### ZrSeS (single layer): reaching a target lattice parameter a by varying the share of S replaced by Te

We vary the share of S replaced by Te for ZrSeS (single layer). The goal is a lattice parameter a of 3.8265 Å, within 0.0080 Å. The calculations use PET-MAD-S 1.6 in UPET. The runs are limited to 0, 25, 50, 75 and 100 %.

The first setting tried is 0 %. It yields 3.7584 Å. The first run was made at an extreme setting. Its result was too low. That leaves only the settings on one side. The next choice is 50 %, which gives 3.8245 Å. The target of 3.8265 Å is met at 50 %, with 3.8245 Å. In total we made two runs.